### Exercise: the thickness of a film with (110) faces that gives AlN (zinc blende) a chosen minimum direct gap

Find the thickness of a film with (110) faces at which AlN (zinc blende) has a minimum direct gap of 2.57 eV, within 0.03 eV. The runs use RPBE in SIESTA. The search is restricted to 4.7, 7.8, 10.9 and 14 Å, since no other settings can be run.

We begin at 10.9 Å and obtain 2.64 eV. One run above the target fixes no direction, so a second is made at 14 Å, giving 2.70 eV.

Moving this way made things worse. A run at 4.7 Å, on the other side, gives 2.01 eV. The results at 4.7 Å and 10.9 Å bracket the target. The next run is at 7.8 Å, in between, and gives 2.56 eV. The result meets the target 2.57 eV within the tolerance, so no further run is needed.